Searching crystals that contain lanthanum for a target density of states near the Fermi level

The task is to find, among 8 crystals that contain lanthanum, a crystal whose density of states near the Fermi level lies within 0.01 states/eV per atom of 0.29 states/eV per atom. Candidates are calculated one after the other with SCAN in VASP. The crystal structures had been relaxed with PBEsol before these calculations.

The mean atomic mass of each candidate is already known and is listed below.

```
candidate   structure  mean atomic mass (u)
LaNiO3           R-3c                    49
LaTl3      Cu3Au type                   188
LaRu3Si2       P6/mmm                    83
LaTi2SbO6          Cm                    45
LaFe2BiO6         R32                    56
LaNi2Si          R-3m                    71
LaFe2PbO6         R32                    55
CaLaSn6        P4/mmm                   111
```

Since earlier results for crystals that contain lanthanum show a higher mean atomic mass mostly going with a higher density of states near the Fermi level, the mean atomic mass is used to guide the choice.

1. LaFe2BiO6 is calculated first. Its density of states near the Fermi level is 0.33 states/eV per atom.
2. This is above the target, and LaNiO3 is chosen next for its lower mean atomic mass of 49 u. It yields 0.29 states/eV per atom.

With this, the search has found the crystal it was looking for after two runs.